**Finding the biaxial strain in the (0001) plane that gives Al2Cu (P-3m1) a chosen in-plane stress**

The aim is to find the biaxial strain in the (0001) plane at which the in-plane stress of Al2Cu (P-3m1) reaches −1.862 GPa, within 0.400 GPa. Calculations with LDA in CP2K 2026.2 answer this. Each calculation must use one of the settings -2, -1, +1 and +2 %. Settings outside this list are not available.

At +1 %, the result is 1.782 GPa. The value obtained so far was too high. It is known that more stretching needs more tensile stress. The next run therefore used −2 %, on the side this points to. It gave −4.169 GPa.

A straight line through the last two runs reaches the target at about −0.8 %. The nearest available setting is −1 %, which gives −2.035 GPa. With −2.035 GPa at −1 %, the target is reached. This took three runs.